Finding the biaxial strain in the (001) plane that gives HfTiB2 (P2_1/m) a prescribed density

The question to be answered is at which biaxial strain in the (001) plane the density of HfTiB2 (P2_1/m) reaches 8.631 g/cm³, within 0.010 g/cm³. It is answered by calculations with PBE in Quantum ESPRESSO 7.5. It is assumed that runs are possible at -1, -0.5, 0, +0.5 and +1 % and at no other settings.

A first run is made at +0.5 %, and a value of 8.570 g/cm³ is obtained.

It is known that stretching a crystal usually lowers its density. With the current value too low, the setting is therefore moved to 0 %, and 8.634 g/cm³ is obtained. The required value, 8.631 g/cm³, is reproduced within the tolerance, and the search is concluded.